This section seeks the pressure that brings the band gap of Sc8AlInN10 (R-3m) to 1.165 eV, within 0.005 eV. The calculations are done with HSE06 in VASP. All calculations start from structures relaxed earlier with PBE. Within this work, runs are possible at 0, 3, 6, 9 and 12 GPa and at no other settings.

First, 12 GPa is tried, giving 1.074 eV.

Because the opening run already used the outermost setting and came out too low, the search could move in one direction only. The next run used 9 GPa, with the result 1.101 eV.

The last two runs, joined by a straight line, place the target at about 1.9 GPa. At 3 GPa, the nearest setting to that, the result is 1.151 eV.

Drawing a straight line through the last two results puts the target at about 1.3 GPa, so the next run is at 0 GPa, the nearest setting available. It gives 1.175 eV.

No setting reaches the target. The neighbouring settings 0 GPa and 3 GPa give results on either side of 1.165 eV, but neither lies within the tolerance. The closer of the two is 0 GPa, with 1.175 eV. A straight line between the two results reaches the target at about 1.2 GPa.